# Search over strain along [0001] under uniaxial stress for a target density of Zr3TaAl2C2 (P3m1)

To find the strain along [0001] under uniaxial stress giving Zr3TaAl2C2 (P3m1) a density of 6.755 g/cm³ (tolerance 0.005 g/cm³), a series of r2SCAN calculations was run in VASP 6.6.1. Permitted settings for the runs: -1.5, -0.75, 0, +0.75 and +1.5 %.

Run 1 at 0 % gives 6.707 g/cm³. The current result is too low. Since stretching a crystal usually lowers its density, the next run uses -0.75 %, on the side this indicates. It gives 6.731 g/cm³. A straight line through the last two runs reaches the target at about -1.50 %. The nearest available setting is -1.5 %, which gives 6.755 g/cm³. This is within the tolerance, and the search ends.